Finding the strain along [0001] under uniaxial stress that gives Ga3AlAs4 (P3m1) a chosen minimum direct gap

This section finds the strain along [0001] under uniaxial stress at which Ga3AlAs4 (P3m1) has a minimum direct gap of 0.989 eV, within 0.010 eV. The runs use r2SCAN+D3(BJ) in GPAW 26.7.0. The structures used here come from an earlier relaxation with r2SCAN. Values can be obtained at 0, +1.2, +2.4 and +3.6 %, but not in between.

At 0 %, the first run gives 1.135 eV. Too high a result at the end of the range leaves only one direction open. The first run gave such a result. The next run therefore uses +1.2 %. It yields 1.085 eV. A linear estimate from the last two runs puts the target near +3.5 %. The closest available setting is +3.6 %, which gives 0.863 eV. A straight line through the last two points crosses the target at about +2.2 %. The run at +2.4 %, the nearest setting, gives 0.986 eV. With this, the target is reached. Four runs were needed in total.